### Finding a given work function among films that contain cadmium

We look for a work function of 4.082 eV, within 0.050 eV, among 11 films that contain cadmium. Each candidate gets its own PBE calculation in VASP. The table lists the mean nearest-neighbour distance of each candidate from earlier calculations.

| candidate | crystal structure | film | mean nearest-neighbour distance (Å) |
|---|---|---|---|
| MgCd(110) | – | 8 Å, Cd at the surface | 2.98 |
| CdAg2(010) | Immm | 8.3 Å | 2.94 |
| La2CdSi(010) | Amm2 | 4.5 Å | 2.88 |
| Al2Cd(100) | I4/mmm | 6.1 Å | 2.85 |
| CdHg(11-20) | R-3m | 7.1 Å | 3.03 |
| Li2MgCd(110) | Heusler | 4.7 Å | 2.95 |
| Mg5Cd(010) | C2/m | 14.3 Å | 3.09 |
| Cd2Ni3Sn2(110) | C2/m | 11.6 Å | 2.57 |
| CaCdSb4(010) | – | 9 Å, Cd at the surface | 2.93 |
| CdAuSb(110) | half-Heusler | 4.7 Å | 2.77 |
| Sc3Cd(0001) | P6_3/mmc | 7.8 Å | 3.14 |

For films that contain cadmium, mean nearest-neighbour distance and work function mostly move in opposite directions in earlier results. A larger mean nearest-neighbour distance thus points to a smaller work function. This rule is limited to films that contain cadmium. First comes Al2Cd(100). The calculated work function is 4.313 eV. Above target. We move to a larger mean nearest-neighbour distance and calculate CaCdSb4(010), at 2.93 Å. This gives 4.216 eV. A straight line through the last two results puts the target at a mean nearest-neighbour distance of about 3.04 Å. Of the remaining candidates, CdHg(11-20) comes nearest, at 3.03 Å. It gives 4.090 eV. Its result meets the target of 4.082 eV. This crystal is the answer.